### A wanted minimum direct gap within a set of crystals with the wurtzite structure

Using GPAW 26.7.0 with HSE06@PBE, we calculate the minimum direct gap of one candidate at a time until one of the 12 crystals with the wurtzite structure comes within 0.300 eV of 9.307 eV. The crystal structures were relaxed beforehand with a different method, PBEsol.

The table below lists the mean atomic mass of each candidate, which is already known.

\begin{tabular}{lr}
\hline
candidate & mean atomic mass (u) \\
\hline
ZnO & 40.69 \\
AgI & 117.39 \\
MgSe & 51.64 \\
BeO & 12.51 \\
BeSe & 43.99 \\
AlP & 28.98 \\
MgO & 20.15 \\
BN & 12.41 \\
GaSb & 95.74 \\
MgS & 28.18 \\
BeS & 20.54 \\
AgBr & 93.89 \\
\hline
\end{tabular}

We can use what is known about crystals with the wurtzite structure. In earlier results, those with a higher mean atomic mass mostly had a smaller minimum direct gap, and we choose the next candidate accordingly. We start with AgBr. Its minimum direct gap is 2.322 eV. Too low. We therefore choose BN, with a lower mean atomic mass of 12.41 u, and obtain 9.989 eV. A straight line through the last two results puts the target at a mean atomic mass of about 19.66 u. Of the candidates left, MgO comes nearest, with 20.15 u, and it gives 5.068 eV. Drawing a straight line through the two latest results, we expect the target at a mean atomic mass of about 13.48 u. We take BeO, at 12.51 u, and obtain 9.507 eV. That is within the tolerance, so this crystal is the one we wanted.